### Finding a crystal with a set minimum optical phonon frequency among crystals of space group Cm

The aim is to find, among 11 crystals of space group Cm, a crystal with a minimum optical phonon frequency of 49.3 cm⁻¹, to within 2.0 cm⁻¹. Each candidate is calculated in turn with SevenNet-0 in SevenNet 0.13.0. For each candidate, the bulk modulus is already known from earlier calculations:

```
candidate  bulk modulus (GPa)
W2MoSi5Ge                 203
Ti3Ta4C7                  280
Zr4Se3S5                   30
Al6SbAsP4                  80
In6PN5                    100
Ti6TaVC4                  134
NbSiC2                    200
Co2CuRu                   183
Sc2InBiO6                 112
LaScTa2O8                  88
Si2Ge2Sn                   57
```

Guide for the choice: in earlier results for crystals of space group Cm, crystals with a higher bulk modulus have mostly had a higher minimum optical phonon frequency.

The first candidate is Co2CuRu, and its minimum optical phonon frequency comes out as 96.1 cm⁻¹.

Too high. I pick Zr4Se3S5, with a lower bulk modulus of 30 GPa, and get 49.7 cm⁻¹.

It matches the target of 49.3 cm⁻¹, and I stop after two runs.